Dependence of the lattice parameter a of ZrSnPb2O6 (Fm-3m) on pressure

The question is at which pressure the lattice parameter a of ZrSnPb2O6 (Fm-3m) comes to 8.19 Å to within 0.01 Å. It is answered by calculations with PET-MAD-S 1.6 in UPET 0.3.1. Only the settings 0, 2.5, 5 and 7.5 GPa are available for the calculations.

The first run is made at 0 GPa and gives 8.23 Å.

At this stage the result is too high, and pressure usually shortens the lattice parameters. Setting 2.5 GPa is therefore run next. It gives 8.19 Å. This is within the tolerance, and the search ends.